## The biaxial strain in the (100) plane at which W2Mo2Se7S (Cm) reaches a chosen density

At which biaxial strain in the (100) plane does the density of W2Mo2Se7S (Cm) reach 8.322 g/cm³, within 0.020 g/cm³? To answer this I ran calculations with GFN1-xTB in tblite 0.8.0. Please keep in mind that the runs are restricted to -1.5, -0.75, 0, +0.75 and +1.5 %.

I began at -0.75 %, which gave 8.421 g/cm³.

It is known that stretching a crystal usually lowers its density. As the value was too high, the next run used 0 %, and the result was 8.312 g/cm³. At 0 % the value of 8.312 g/cm³ meets the target of 8.322 g/cm³, and the search was complete after two runs.